Using UPET 0.3.1 with PET-OMAD-S, runs for Al2O3 (R-3c) at different values of share of Al replaced by Ga are made until the longitudinal speed of sound comes within 0.200 km/s of 10.115 km/s. Available settings for the runs: 0, 25, 50, 75 and 100 %, and no others.

Run 1, at 25 %, comes out at 9.396 km/s. This falls short of the target, but a single result does not fix the direction, so the second calculation is placed at 75 %. It comes out at 7.818 km/s. A straight line through the last two runs reaches the target near 2 %. The nearest available setting is 0 %, which gives 10.561 km/s. Between the neighbouring settings 0 % and 25 % the result passes 10.115 km/s, but neither run lands within tolerance. Best available is 0 % (10.561 km/s). Interpolating linearly gives about 10 %.